This page records a search for the biaxial strain in the (110) plane that brings the mean nearest-neighbour distance of Ba2ScGaO4F2 (I4/mmm) to 2.1464 Å (tolerance 0.0002 Å), using LDA as implemented in VASP 6.6.1. Only the following settings can be computed: -1, -0.5, 0, +0.5 and +1 %.

The first run, at 0 %, gives 2.1458 Å. The result up to this point is too low. Given that stretching a crystal usually moves its atoms apart, the setting +0.5 % is taken next, and it gives 2.1465 Å. This result is close enough to the target, within the stated tolerance, and the search ends at this point. If the results are interpolated, the exact value of 2.1464 Å is expected at about +0.429 %.